This entry records a search for the biaxial strain in the (001) plane at which CoNiPdRu (Pmmm) attains a net spin moment per atom of 0.972 μB to within 0.008 μB, using PBEsol in FLEUR MaX-R8.1. Structural relaxation was done separately, with PBE, prior to the calculations reported here. For this question the available runs cover -3, -1.5, 0, +1.5 and +3 % only.

Starting at -3 %, the calculation gives 0.912 μB. The opening run sat at the end of the available range and fell short of the target. Only one direction is left to try, so 0 % follows, with a result of 1.017 μB. By a linear estimate from the last two runs, the target should lie near -1.3 %. Using the closest available setting, -1.5 %, gives 0.970 μB. This meets the target of 0.972 μB within the tolerance, and the search is complete.